**A target band gap among crystals that contain germanium**

Among 13 crystals that contain germanium, we look for a band gap of 2.8 eV within 0.1 eV, computing each candidate with RPBE in GPAW. The crystal structures stem from an earlier relaxation with PBEsol.

The mean atomic mass is already known for every candidate. The table lists it:

| candidate | structure | mean atomic mass (u) |
|---|---|---|
| SiGeSn2O8 | I-4 | 39 |
| Al3Pd3PtGe | R3 | 83 |
| GeSn2N4 | P2_1/m | 52 |
| Si4Ge2SnC3 | P3m1 | 41 |
| Si15Ge | P3m1 | 31 |
| SiGeO4 | P2_1/c | 27 |
| NiGe | P2_13 | 66 |
| NiGeS2 | P-3m1 | 49 |
| SiGeSnN4 | I2_12_12_1 | 39 |
| HgGeB2C | Pmn2_1 | 61 |
| Si2GeSnO8 | P1 | 31 |
| Ga4GeO8 | C2/m | 37 |
| GeBiSbTe4 | C2/m | 131 |

Among crystals that contain germanium, a higher mean atomic mass has mostly gone together with a smaller band gap in earlier results, and the search makes use of this.

The first candidate is NiGeS2, and its band gap comes out as 0.0 eV. This is too low, so we take a crystal with a lower mean atomic mass next: SiGeO4, whose mean atomic mass is 27 u. It gives 2.8 eV. This crystal is the one the search looks for, and the search ends after two runs.